# Crystals of two elements: search for a set density of states near the Fermi level

This search looked for a crystal among 9 crystals of two elements whose density of states near the Fermi level came to 0.60 states/eV per atom within 0.02 states/eV per atom, calculating each candidate in turn with vdW-DF-cx in Quantum ESPRESSO. Structural relaxation had been carried out earlier with a different method, r2SCAN. For all candidates, the mean atomic mass had been known in advance:

| candidate | structure | mean atomic mass (u) |
|---|---|---|
| CdTe | rock salt | 120.0 |
| RuMo3 | P2_1/m | 97.2 |
| NiCu3 | Cmmm | 62.3 |
| HgTe | rock salt | 164.1 |
| RuRe3 | P2_1/m | 164.9 |
| ScHf5 | P-62m | 156.2 |
| LiHg3 | P6_3/mmc | 152.2 |
| Ge3C | P2_1/m | 57.5 |
| YS | zinc blende | 60.5 |

In earlier results for crystals of two elements, those with a higher mean atomic mass had mostly shown a higher density of states near the Fermi level. The candidates were selected on this basis.

The first candidate, RuRe3, gave a density of states near the Fermi level of 0.89 states/eV per atom. This was too high, so a crystal with a lower mean atomic mass came next: CdTe, with 120.0 u. It gave 0.46 states/eV per atom. This was too low, so a crystal with a higher mean atomic mass came next: LiHg3, with 152.2 u. It gave 0.29 states/eV per atom. Contrary to the rule of thumb, LiHg3 gave a result further from the target. The mean atomic mass evidently did not decide everything, and the search continued. Since the value was below the target, the search moved to a higher mean atomic mass with HgTe, at 164.1 u, which gave 0.61 states/eV per atom. This crystal was the one sought, and no further candidates were examined.